# Picking out one of the crystals that contain scandium by its elastic constant C12

We are looking for a crystal among 11 crystals that contain scandium whose elastic constant C12 is 96.36 GPa to within 4.00 GPa. The elastic constant C12 is calculated for one candidate after another, using PBEsol in VASP.

The table below lists the volume per atom for each candidate, taken from earlier calculations.

```
candidate          volume per atom (Å³)
KScTe2 (R-3m)                      31.4
Mg4Sc (I4/m)                       22.6
ScBSe3 (R-3c)                      21.8
Sc5InN6 (P-3m1)                    11.4
ScV2BrN2 (P-6m2)                   12.7
YSc2N3 (I4/mmm)                    12.3
LiSc2Rh (Heusler)                  17.0
YScAl2N4 (R-3m)                    10.5
Lu2ScInN4 (I-4m2)                  12.6
YScAl2N4 (P-42m)                   13.1
YSc2AlN4 (R-3m)                    11.2
```

For crystals that contain scandium, earlier results show that the volume per atom and the elastic constant C12 mostly move in opposite directions, so that a larger volume per atom goes with a lower elastic constant C12. We used this trend to pick the next candidate.

We start with ScV2BrN2. Its elastic constant C12 is 60.80 GPa. Since we are below the target, we look for a smaller volume per atom. For YScAl2N4 (R-3m) it is 10.5 Å³, and the result is 133.45 GPa. From a linear estimate based on the last two results, a volume per atom of about 11.6 Å³ should reach the target. The best match left is Sc5InN6, at 11.4 Å³, which gives 108.40 GPa. Since we are above the target, we look for a larger volume per atom. For Lu2ScInN4 it is 12.6 Å³, and the result is 96.19 GPa. So this is the crystal that was sought, and the search ends at this point.